AlInSbP (Pmm2): the strain along [100] under uniaxial stress that gives a chosen band gap

Search over strain along [100] under uniaxial stress for AlInSbP (Pmm2). Target band gap: 0.98 eV within 0.02 eV. Each run is a GLLB-SC calculation in GPAW 26.7.0. The input structures had been relaxed with PBEsol first. Calculations can be done for 0, +0.75, +1.5 and +2.25 % and for no other settings.

The search starts at 0 %, which gives 0.75 eV.

An extreme setting was used for the first run. The value it gave was too low. The search can only move one way from there. +1.5 % came next. It gave 0.97 eV.

The value is within the tolerance. The target was 0.98 eV. Runs made: two runs.